Finding the pressure at which Na6CS (Pmmm) reaches a given mean nearest-neighbour distance

The question is this. At which pressure does the mean nearest-neighbour distance of Na6CS (Pmmm) reach 2.53 Å, within 0.01 Å? Calculations with PBEsol in SIESTA 5.4.2 will answer it. Calculations are available only at the following settings: 0, 1.5, 3 and 4.5 GPa.

At 0 GPa, the starting point, the value is 2.59 Å. The current value is too high. We recall that pressure usually brings the atoms closer together. This points to 3 GPa as the next setting, and the calculation gives 2.49 Å.

On a linear estimate, the target lies at about 1.8 GPa. The nearest setting we can use is 1.5 GPa. There the value is 2.53 Å. The target of 2.53 Å is thus met. The search required three runs.